### Matching a target band gap within a set of crystals that contain oxygen

The question is which of 13 crystals that contain oxygen has a band gap of 2.7 eV, within 0.2 eV. The band gap is calculated for one candidate at a time with RPBE in GPAW. For the structures themselves, a relaxation with PBE was done first, and these calculations start from it. Here is the mean atomic mass of every candidate, which is already available.

| candidate | structure | mean atomic mass (u) |
|---|---|---|
| IrO2 | rutile | 75 |
| SiGeO4 | P2_1/c | 27 |
| ZnCdO2 | P4/mmm | 52 |
| Sr2ScBiO6 | P4/mmm | 53 |
| ScInSi2O7 | C2 | 30 |
| BaSrCaMgSn2O8 | P3m1 | 47 |
| Na2Hf2O5 | P4/mmm | 54 |
| Zr3HfO8 | P-4m2 | 48 |
| WMoO6 | P4mm | 47 |
| YScAl2O6 | R32 | 28 |
| NbNO | I4_1md | 41 |
| Mg7ZnO8 | P2/m | 23 |
| LaFe2BiO6 | R3 | 56 |

In crystals that contain oxygen, the mean atomic mass and band gap have tended to move in opposite directions in earlier results: a higher mean atomic mass mostly means a smaller band gap. That guides the search.

The first candidate is LaFe2BiO6, with a band gap of 1.0 eV. Since the result is too low, I moved to a crystal with a lower mean atomic mass, namely NbNO (41 u), which gives 1.2 eV. That falls short, so the next candidate is SiGeO4, with a lower mean atomic mass of 27 u. Its result is 1.9 eV. This is too low. Going to a lower mean atomic mass leads to Mg7ZnO8, at 23 u, which gives 3.7 eV. To sum up the four runs: the results and the search rule point to a mean atomic mass somewhere between 23 u and 27 u for the crystal we want. Looking through the candidates not yet tried, none has a mean atomic mass in that interval. The best result so far remains 1.9 eV, for SiGeO4.